# The bulk modulus of MgGa4CdO8 (F-43m) as a function of share of Ga replaced by Al

The task is to find the share of Ga replaced by Al that brings the bulk modulus of MgGa4CdO8 (F-43m) to 187 GPa within 1 GPa. To this end, calculations were performed with MACE-MPA-0+D3(BJ) in MACE 0.3.16. The runs are restricted to 25, 50, 75 and 100 %, and no other settings are available.

The initial run was made at 75 % and produced 178 GPa.
To determine the direction of change, given that the value is too low, a second run was made at 100 %. It produced 187 GPa.
The result is within the tolerance, so no further runs are required.